Finding the biaxial strain in the (001) plane that gives Ti2Cd (I4/mmm) a chosen mean nearest-neighbour distance

Here the biaxial strain in the (001) plane serves as the setting to be tuned. The goal is a mean nearest-neighbour distance of 2.8014 Å for Ti2Cd (I4/mmm), within 0.0020 Å, as calculated with vdW-DF-C09 in SIESTA 5.4.2. Only the settings -0.8, 0, +0.8 and +1.6 % are accessible in the calculations.

Starting at +1.6 %, the calculation returns 2.8228 Å. The value obtained so far was too high. It is known that stretching a crystal usually moves its atoms apart. The next run therefore used 0 %, on the side this points to. It gave 2.8056 Å.

The direction was correct, but the step was too short. At −0.8 %, the result is 2.7969 Å. No available setting gives a result within the tolerance. The target of 2.8014 Å is bracketed by the neighbouring settings −0.8 % and 0 %. Of these, 0 % comes closest, with 2.8056 Å. A straight line through the two results meets the target at roughly −0.39 %.